# A search among crystals that contain tungsten for a given maximum zone-centre phonon frequency without LO shift

To find a crystal among 12 crystals that contain tungsten whose maximum zone-centre phonon frequency without LO shift equals 286 cm⁻¹ within 30 cm⁻¹, we calculated the maximum zone-centre phonon frequency without LO shift candidate by candidate using PBE in VASP.

For all candidates, the mean atomic mass is available in advance and is summarized below.

| candidate | structure | mean atomic mass (u) |
|---|---|---|
| Ru2W | P-3m1 | 128.66 |
| HgWTeO6 | P-42_1m | 67.56 |
| IrWO4 | Cmmm | 73.34 |
| TiWN | P3m1 | 81.90 |
| TaW3 | P2/m | 183.12 |
| TaW2 | Fmmm | 182.88 |
| TaWMo2 | Heusler | 139.17 |
| TaAlWMo | F-43m | 121.93 |
| WSn2 | P6_222 | 140.42 |
| WMoO6 | P4mm | 46.97 |
| TaWN2 | Pmm2 | 98.20 |
| AlNiWMo | F-43m | 91.37 |

Among crystals that contain tungsten, earlier results indicate that a higher mean atomic mass is mostly accompanied by a lower maximum zone-centre phonon frequency without LO shift. This relation was used to select the next candidate.

We began with TiWN, for which the calculation yields 587 cm⁻¹.

The value exceeds the target, and we therefore selected Ru2W, whose mean atomic mass of 128.66 u is higher. Its calculation gives 208 cm⁻¹.

A straight line through the last two results puts the target at a mean atomic mass of about 119.04 u. Of the candidates left, TaAlWMo comes nearest, with 121.93 u. It gives 309 cm⁻¹.

Its value matches the target of 286 cm⁻¹ within the tolerance, so this is the crystal that was sought.